It is asked at which pressure the change in volume per atom of ThAu2 (P6/mmm) reaches -3.68 %, within 0.20 %. The question is answered by calculations with r2SCAN in VASP. The settings open to calculation are restricted to 1.5, 3, 4.5 and 6 GPa.

The search is begun at 3 GPa, where -2.51 % is obtained.

The result lies above the target, and one run does not indicate the direction of change. A second run is therefore made at 4.5 GPa, giving -3.65 %. The tolerance is thereby met, and no further runs are needed.